**Target density of Li2O (antifluorite): scan in biaxial strain in the (111) plane**

Calculations with LAMMPS at the rigid-ion Morse level are used to find the biaxial strain in the (111) plane at which Li2O (antifluorite) has a density of 1.975 g/cm³ ± 0.004 g/cm³. Runs exist for -1.6, -0.8, 0, +0.8 and +1.6 % only. Other settings are not covered.

Starting value: 2.029 g/cm³ at −0.8 %. The current value is too high. Since stretching a crystal usually lowers its density, the next setting is +0.8 %, which gives 1.988 g/cm³. The last two runs, joined by a straight line, give an estimate of +1.31 %. At +1.6 %, the nearest setting available, the result is 1.968 g/cm³. No setting reaches the target. +0.8 % and +1.6 % are neighbouring settings whose results bracket 1.975 g/cm³, but neither lies within the tolerance. The closest is +1.6 %, with 1.968 g/cm³. Linear interpolation between the two results reaches 1.975 g/cm³ at about +1.32 %.

The following table lists every run described above, in order of execution.

\begin{tabular}{lr}
\hline
strain (\%) & density (g/cm³) \\
\hline
-0.8 & 2.029 \\
0.8 & 1.988 \\
1.6 & 1.968 \\
\hline
\end{tabular}